Choice of biaxial strain in the (001) plane for a target mean nearest-neighbour distance in Sr2ZrRuO6 (I4/m)

The question is which biaxial strain in the (001) plane gives Sr2ZrRuO6 (I4/m) a mean nearest-neighbour distance of 2.151 Å, allowing a deviation of 0.001 Å. I answer it with the chgnet package, at the CHGNet 0.3.0 level. I can only run calculations at the following settings: 0, +1.2, +2.4 and +3.6 %.

The first run, at 0 %, gives 2.145 Å.

Because stretching a crystal usually moves its atoms apart, a value that is too low tells me which side to search. I choose +1.2 % and obtain 2.151 Å.

This run settles the question. The setting +1.2 % gives 2.151 Å.